The question addressed by these PBEsol calculations in GPAW is at which pressure the lattice thermal conductivity at 300 K of CaZn2P2 (P-3m1) equals 9.65 W/(m K), within a tolerance of 0.30 W/(m K). Only the settings 0, 5, 10 and 20 GPa were available for the runs.

At 10 GPa, the first calculation gives a value of 11.53 W/(m K). The first value lies above the target, but with only one point the direction is unclear. A second run at 20 GPa gives 13.60 W/(m K). A straight line through the last two runs reaches the target at about 0.9 GPa. The nearest available setting is 0 GPa, which gives 6.96 W/(m K). Since the results at 0 GPa and 10 GPa bracket the target, 5 GPa is tried next and yields 9.68 W/(m K). This is within the tolerance of the target, so the search ends here. Interpolation between the calculated runs gives about 4.94 GPa as the setting for exactly 9.65 W/(m K).

For reference, the runs described so far are listed below in the order of calculation.

| pressure (GPa) | lattice thermal conductivity at 300 K (W/(m K)) |
|---|---|
| 10 | 11.53 |
| 20 | 13.60 |
| 0 | 6.96 |
| 5 | 9.68 |